Tuning the Young's modulus of Si (diamond) by share of Si replaced by C

Using GPAW with PBEsol, I looked for the share of Si replaced by C at which the Young's modulus of Si (diamond) came to 172.2 GPa, allowing a deviation of 9.0 GPa. Runs were possible at 0, 12.5, 50, 75 and 100 % and at no other settings.

The first run, at 75 %, gave 606.0 GPa. The value was above the target, but a single run gave no direction, so I tried 100 % as well. That gave 1142.8 GPa.

A linear estimate from the previous two points gave about 55 %. I ran the nearest available setting, 50 %, which gave 435.5 GPa. The result had moved toward the target without reaching it, so I pushed on to 12.5 % and got 172.8 GPa. That was within the tolerance of the target, so the search stopped there.